Finding the share of Pb replaced by Ge that gives Pb4Te2SeS (Pmm2) a chosen mean nearest-neighbour distance

For Pb4Te2SeS (Pmm2), we search for the share of Pb replaced by Ge that gives a mean nearest-neighbour distance of 2.91 Å within 0.02 Å. The calculations use PBE in GPAW 26.7.0. Calculations are possible at 0, 25, 50, 75 and 100 % and at no intermediate or further settings.

We start at 75 % and obtain 2.78 Å. The value is too low. With only one run we cannot tell the direction, so we try 100 % as well and obtain 2.70 Å. The last two runs, joined by a straight line, point to about 34 %. At 25 %, the nearest available setting, the result is 2.95 Å. Between 25 % and 75 % the result passes the target, so we run at 50 % next. This gives 2.84 Å. Neither 25 % nor 50 % gives a result within the tolerance, although the target of 2.91 Å lies between them and no setting exists in between. The nearest result belongs to 25 %, with 2.95 Å, and a straight line through both results meets the target at approximately 34 %.

The runs described so far appear in the following table in the order of their completion.

| share replaced (%) | mean nearest-neighbour distance (Å) |
|---|---|
| 75 | 2.78 |
| 100 | 2.70 |
| 25 | 2.95 |
| 50 | 2.84 |